Finding a target density of states near the Fermi level among sheets that contain iodine

Which of 10 sheets that contain iodine has a density of states near the Fermi level of 0.597 states/eV per atom, within 0.020 states/eV per atom? The density of states near the Fermi level is calculated with rev-vdW-DF2 in VASP 6.6.1, one candidate at a time.

For each candidate, the mean nearest-neighbour distance is already available from earlier work. The table lists them.

| candidate | form | mean nearest-neighbour distance (Å) |
|---|---|---|
| FeCoPI | single layer | 2.24 |
| FeCuI4 | single layer | 2.73 |
| CoI2 | parallel, I over I | 2.65 |
| CrPI | turned 180°, P over Cr | 2.50 |
| Fe2AsI | 2 layers | 2.49 |
| CoNiI4 | single layer | 2.66 |
| LiFeI4 | single layer | 2.77 |
| MoPI | 2 layers | 2.56 |
| FeI2 | single layer | 2.80 |
| CoNiAsI | 2 layers | 2.33 |

To choose among the candidates, we use what earlier results show for sheets that contain iodine: a larger mean nearest-neighbour distance mostly comes with a higher density of states near the Fermi level.

We start with CoNiAsI. Its density of states near the Fermi level comes out as 0.879 states/eV per atom.

The result is too high. We move to a crystal with a smaller mean nearest-neighbour distance, FeCoPI (2.24 Å), which gives 0.615 states/eV per atom.

This crystal is the one that was looked for, so the search stops here.